# Controlling the volume per atom of TiNbN2 (P4/mmm) with the biaxial strain in the (001) plane

Runs with r2SCAN in VASP were used to locate the biaxial strain in the (001) plane at which the volume per atom of TiNbN2 (P4/mmm) equals 9.95 Å³ to within 0.03 Å³. We can run the calculations at -1.6, -0.8, 0, +0.8 and +1.6 % and at no other setting.

The first run, at 0 %, gives 10.18 Å³. So far the value is too high. The next setting follows from the fact that stretching a crystal usually gives it more volume, which points to -0.8 %. Its result is 10.06 Å³.

A straight line through the last two runs reaches the target at about -1.53 %. The nearest available setting is -1.6 %, which gives 9.94 Å³. This is close enough to 9.95 Å³, and the search ends after three runs.

The table below lists every run from the steps above in chronological order.

\begin{tabular}{lr}
\hline
strain (\%) & volume per atom (Å³) \\
\hline
0 & 10.18 \\
-0.8 & 10.06 \\
-1.6 & 9.94 \\
\hline
\end{tabular}